## Pressure needed for a chosen volume per atom in In2Ag4SnSb (Pmm2)

For In2Ag4SnSb (Pmm2), we look for the pressure that brings the volume per atom to 21.46 Å³, to within 0.08 Å³, using PBE+D3 calculations in CP2K. The available settings are limited to 0, 1.5, 3, 4.5 and 6 GPa.

At 0 GPa, the first result is 21.97 Å³. The value so far is too high. Since pressure lowers the volume per atom, the next run uses 3 GPa, which gives 21.06 Å³.

Using a straight line through the two latest runs, the estimate is about 1.7 GPa. The nearest setting available is 1.5 GPa. Result: 21.49 Å³. This result is within tolerance, and the search is done.

Below is a summary of all runs, in the same order in which they were carried out.

| pressure (GPa) | volume per atom (Å³) |
|---|---|
| 0 | 21.97 |
| 3 | 21.06 |
| 1.5 | 21.49 |